## Selecting from crystals of space group Fm-3m by density

To find a density of 4.8 g/cm³, within 0.2 g/cm³, among 12 crystals of space group Fm-3m, we calculate the density of single candidates in turn, with PBEsol in VASP. The table below lists the mean atomic mass of each candidate, which is already known.

| candidate | mean atomic mass (u) |
|---|---|
| Ca2FeH6 | 16 |
| NbFe3 | 65 |
| Sr2FeWO6 | 51 |
| Rb2MnAgF6 | 45 |
| KB3H3 | 11 |
| Sr2PrSbO6 | 53 |
| Cs2NaScI6 | 110 |
| Rb2TaNbO6 | 54 |
| K2AgPdF6 | 41 |
| Fe3Rh | 68 |
| ScPb2PS6 | 68 |
| Sc6In2CN | 53 |

For crystals of space group Fm-3m, earlier results suggest that mean atomic mass and density mostly rise together. A candidate with a higher mean atomic mass is therefore likely to have a higher density, and we choose accordingly.

Starting with ScPb2PS6, we obtain 5.5 g/cm³. Too high, then, and so the next candidate should have a lower mean atomic mass. We take NbFe3 (65 u) and find 8.8 g/cm³. The value for NbFe3 lies further from the target, which the rule of thumb did not predict. So the mean atomic mass is not all that matters, and we go on. Since we are above the target, we choose a crystal with a lower mean atomic mass. KB3H3, at 11 u, gives 1.5 g/cm³. By a straight-line estimate, we want a mean atomic mass of about 35 u. The remaining candidate closest to this is K2AgPdF6, at 41 u, and it gives 4.3 g/cm³. Joining the last two results by a straight line, we expect the target at a mean atomic mass near 46 u. The closest remaining candidate is Rb2MnAgF6 (45 u), which gives 4.7 g/cm³. The search is finished, since this crystal comes close enough to 4.8 g/cm³. It took five runs.